For WMo3S8 (Imm2), the task is to find the share of S replaced by Se at which the lattice parameter b comes to 24.81 Å, give or take 0.07 Å. The runs were done with MACE-MPA-0+D3(BJ) in MACE. One thing to be aware of is that the setting cannot be varied freely. Runs are possible at 0, 12.5, 50, 75 and 100 % and at no other values.

The first run, at 75 %, gives 26.08 Å.

That is too high, and one run alone does not tell which way to go, so the second run is at 100 %. It gives 26.29 Å.

The direction was wrong, so the next setting lies on the other side: 50 %, with the result 25.53 Å.

From the last two runs, a linear estimate gives about 3 %. Taking the nearest available setting, 0 %, the result is 24.64 Å.

The last two points, joined by a straight line, hit the target at about 10 %. The nearest setting to that is 12.5 %, which comes out at 24.81 Å.

This is close enough to the target of 24.81 Å, and the search ends after five runs.